**Search among crystals of space group P6_3mc for a target maximum zone-centre phonon frequency without LO shift**

Among 14 crystals of space group P6_3mc, a crystal with a maximum zone-centre phonon frequency without LO shift of 720.6 cm⁻¹ (tolerance 30.0 cm⁻¹) is sought. Each candidate is calculated separately with PET-OMat-S in UPET 0.3.1. Earlier calculations give the following values of bulk modulus for the candidates.

| candidate | bulk modulus (GPa) |
|---|---|
| SiSnC2 | 156.70 |
| CdPbSe2 | 30.15 |
| Si2SnC3 | 168.90 |
| TaNbCN | 289.58 |
| ZrNiGe | 139.63 |
| ZrTiC2 | 149.45 |
| ZnS | 70.38 |
| CdCu2O3 | 109.89 |
| AlGaInSb3 | 42.51 |
| GeSn3C2 | 74.13 |
| SiPb3 | 28.38 |
| HgZnTe2 | 37.51 |
| Hf2MoC3 | 165.68 |
| MoGe2C3 | 174.36 |

Among crystals of space group P6_3mc, a higher bulk modulus has mostly gone with a higher maximum zone-centre phonon frequency without LO shift in earlier results. The next candidate is chosen on this basis.

Candidate 1: ZnS. Calculated maximum zone-centre phonon frequency without LO shift: 328.4 cm⁻¹. To raise the result, Si2SnC3 is chosen, whose bulk modulus is higher (168.90 GPa). Its value is 894.1 cm⁻¹. A straight line through the last two results puts the target at a bulk modulus of about 138.68 GPa. Of the remaining candidates, ZrNiGe (139.63 GPa) comes nearest. It gives 251.3 cm⁻¹. From a linear estimate, the target corresponds to a bulk modulus near 161.00 GPa. SiSnC2, with 156.70 GPa, is the nearest remaining choice and gives 859.4 cm⁻¹. Assuming a linear relation between the last two points gives 152.80 GPa. The remaining candidate closest to this in bulk modulus is ZrTiC2 (149.45 GPa). Its value is 693.8 cm⁻¹. This crystal is the one sought, and the search ends.